We look for the biaxial strain in the (001) plane at which the strain normal to the plane of Zn4Cu4AsP3 (P-43m) equals 3.7 %, allowing a tolerance of 0.4 %. The answer comes from calculations with r2SCAN+rVV10 in the unnamed plane-wave code. Calculations are available only at the following settings: -3, -1.5, +1.5 and +3 %.

At -1.5 %, the starting point, the result is 2.0 %.
The value so far is too low. Since a crystal that is stretched in a plane usually gets thinner across it, the next setting to try is -3 %, which gives 3.9 %.
That result is close enough to the target of 3.7 %, and no further runs are needed.
Exactly 3.7 % would lie at about -2.84 %, according to an interpolation between the runs.